TaC (rock salt): adjusting share of Ta replaced by Hf to reach a given density

Using UPET 0.3.1 at the PET-OMAD-S level, we searched for the share of Ta replaced by Hf giving TaC (rock salt) a density of 12.960 g/cm³, within 0.090 g/cm³. We can carry out calculations at 0, 25, 50, 75 and 100 %, and at no other settings.

The first run, at 75 %, gives 13.392 g/cm³. That is too high, and one run does not show which way to go, so we tried 100 % next, which gives 12.913 g/cm³. Close enough to 12.960 g/cm³, so the search is complete. An interpolation puts exactly 12.960 g/cm³ at about 97.5 %.